**A target elastic constant C11 among crystals with the fcc structure**

The question is which of 10 crystals with the fcc structure has an elastic constant C11 of 49.9 GPa, within 10.0 GPa. We calculate the elastic constant C11 with MACE-MPA-0 in MACE, one candidate at a time.

From earlier calculations, we already know the mean nearest-neighbour distance of each candidate:

| candidate | mean nearest-neighbour distance (Å) |
|---|---|
| Pt | 2.812 |
| Zn | 2.770 |
| In | 3.376 |
| Mg | 3.188 |
| Cu | 2.574 |
| Sr | 4.263 |
| Pb | 3.536 |
| Sc | 3.270 |
| Li | 3.047 |
| Co | 2.489 |

The choice is guided by earlier results for crystals with the fcc structure, in which a larger mean nearest-neighbour distance mostly came with a lower elastic constant C11.

We start with Pt, and its elastic constant C11 comes out at 292.8 GPa.

Too high. We go to a larger mean nearest-neighbour distance and take Sr, whose mean nearest-neighbour distance is 4.263 Å. That gives 21.1 GPa.

The result is below the target, so we pick a crystal with a smaller mean nearest-neighbour distance, namely Pb at 3.536 Å, and get 48.9 GPa.

That is within the tolerance, so this crystal is the one we were looking for, found after three runs.